Using SevenNet-0+D3(BJ) in SevenNet 0.13.0, we calculate the defect formation energy of 12 point defects in crystals that contain yttrium one by one until we find a defect formation energy of 4.581 eV within 0.400 eV.

The outward shift of the neighbours of every candidate is already known from previous calculations. The values are collected here:

| candidate | crystal structure | defect | mean outward shift of neighbours (Å) |
|---|---|---|---|
| YAlO3 | R32 | Y-on-Al antisite, cell of 40 atoms | 0.213 |
| YScAl2In2N6 | P3m1 | Al vacancy (site 2 of 2), cell of 35 atoms | 0.171 |
| YNbO4 | P2_1 | Nb-on-Y antisite, cell of 24 atoms | -0.167 |
| Y3TlC | Pm-3m | Y-on-Tl antisite, cell of 40 atoms | 0.089 |
| YSiTe3 | – | Y vacancy, sheet, cell of 39 atoms | -0.106 |
| YAuO2 | P6_3/mmc | Y vacancy, cell of 31 atoms | 0.249 |
| La4Y2O9 | C2/m | Y vacancy, cell of 29 atoms | 0.338 |
| YSc2In3N6 | P3m1 | In vacancy (site 1 of 3), cell of 35 atoms | 0.159 |
| YSc2AlN4 | R3m | Al vacancy, cell of 31 atoms | 0.145 |
| YSc3AlN5 | R3m | Sc vacancy (site 2 of 3), cell of 29 atoms | 0.176 |
| La5YO9 | P3m1 | La vacancy (site 2 of 5), cell of 44 atoms | 0.363 |
| Y3Sc4N7 | C2/m | Y vacancy (site 1 of 2), cell of 41 atoms | 0.146 |

Among point defects in crystals that contain yttrium, a larger outward shift of the neighbours has so far mostly gone with a higher defect formation energy. This guides the choice of the next candidate.

The first candidate is the Nb-on-Y antisite in YNbO4, and its defect formation energy comes out as 3.590 eV. With the value too low, the next choice is the Y vacancy in YSiTe3, which has a larger outward shift of the neighbours of -0.106 Å and gives 4.714 eV. This is the crystal that meets the target of 4.581 eV, so the search is complete.